We look for the biaxial strain in the (0001) plane that brings the band gap of MgZn3S4 (P3m1) to 2.71 eV. A deviation of 0.01 eV is allowed. The method is MS2, in VASP. All structures had been relaxed with PBEsol first. That is a different method from the one used here. Runs are possible only at 0, +1, +2 and +3 %.

The calculation at 0 % comes first. It gives 2.80 eV. Run one used an end setting and came out too high. That leaves settings on one side only. Next is +1 %, which gives 2.77 eV.

A straight line through the last two runs reaches the target at about +3.0 %. The nearest available setting is +3 %. It gives 2.59 eV. Draw a straight line through the last two results. It meets the target near +1.7 %. So the next run is at +2 %, which gives 2.71 eV. This is within the tolerance of the target value. We stop here after four runs.